Search over pressure for a set maximum zone-centre phonon frequency without LO shift of PdTe (NiAs type)

Goal for PdTe (NiAs type): find the pressure that gives a maximum zone-centre phonon frequency without LO shift of 186 cm⁻¹, to within 1 cm⁻¹. Runs are done in Quantum ESPRESSO at the PBEsol level. We can set up runs at 0, 1, 2 and 3 GPa and at no other setting.

Starting at 2 GPa, the calculation gives 194 cm⁻¹. Too high so far, and one run does not show which way to go. A second run at 1 GPa gives 190 cm⁻¹.

A straight line through the last two runs reaches the target at about 0.0 GPa. The nearest available setting is 0 GPa, which gives 186 cm⁻¹. That is within the tolerance of the target, so the search stops here.

All runs described above are listed below in the order they were made.

| pressure (GPa) | max. phonon at Γ, no LO shift (cm⁻¹) |
|---|---|
| 2 | 194 |
| 1 | 190 |
| 0 | 186 |